**Searching crystals of space group P-62m for a target density of states near the Fermi level**

This page follows a search among 16 crystals of space group P-62m for a density of states near the Fermi level of 0.29 states/eV per atom, within 0.04 states/eV per atom. Each candidate gets its own LDA calculation in FLEUR. All structures come from a prior relaxation with PBEsol.

We start from the mean atomic mass, already known for all candidates:

```json
[
  {"candidate": "LaRhSn", "mean atomic mass (u)": 120.2},
  {"candidate": "TaN", "mean atomic mass (u)": 97.5},
  {"candidate": "GaFe6Ge2", "mean atomic mass (u)": 61.1},
  {"candidate": "Ti3Co3SiGe2", "mean atomic mass (u)": 54.9},
  {"candidate": "Pd2Si", "mean atomic mass (u)": 80.3},
  {"candidate": "LaPtSn", "mean atomic mass (u)": 150.9},
  {"candidate": "MnRuAs", "mean atomic mass (u)": 77.0},
  {"candidate": "Nb3Co3SiGe2", "mean atomic mass (u)": 69.9},
  {"candidate": "Zr3Al3Ag2Pd", "mean atomic mass (u)": 75.2},
  {"candidate": "MoN", "mean atomic mass (u)": 55.0},
  {"candidate": "CoWGe", "mean atomic mass (u)": 105.1},
  {"candidate": "Pt2Si", "mean atomic mass (u)": 139.4},
  {"candidate": "Sc6GaTe2", "mean atomic mass (u)": 66.1},
  {"candidate": "Sc6CoTe2", "mean atomic mass (u)": 64.9},
  {"candidate": "Sc6FeTe2", "mean atomic mass (u)": 64.5},
  {"candidate": "LaPdSn", "mean atomic mass (u)": 121.3}
]
```

Earlier results for crystals of space group P-62m suggest a rule of thumb. If the mean atomic mass is higher, the density of states near the Fermi level is mostly lower, and this steers the search. We start with GaFe6Ge2, which gives 1.00 states/eV per atom. The result is too high. Next comes LaRhSn, whose mean atomic mass is higher at 120.2 u, and it yields 0.69 states/eV per atom. Since the value is too high, we try LaPtSn, which has a higher mean atomic mass (150.9 u). It gives 0.30 states/eV per atom. This crystal matches the target of 0.29 states/eV per atom, and the search ends.